Tuning the width of the top valence band of B (I4_132) through the pressure

The question was at which pressure the width of the top valence band of B (I4_132) reached 2.59 eV, within 0.01 eV. We answered it with PBEsol calculations in the unnamed code. The available settings were -2, -1, 0, 0.3, 0.7, 1.5, 3, 5, 7.5 and 10 GPa. No others could be used.

A first run at 0 GPa came out at 2.55 eV. The value lay below the target. One run could not tell us which way to move. At -1 GPa, we got 2.53 eV. Fitting a straight line to the last two points gave about 2.00 GPa. At 1.5 GPa, the nearest available setting, the value was 2.59 eV. That met the tolerance. The search was over after three runs.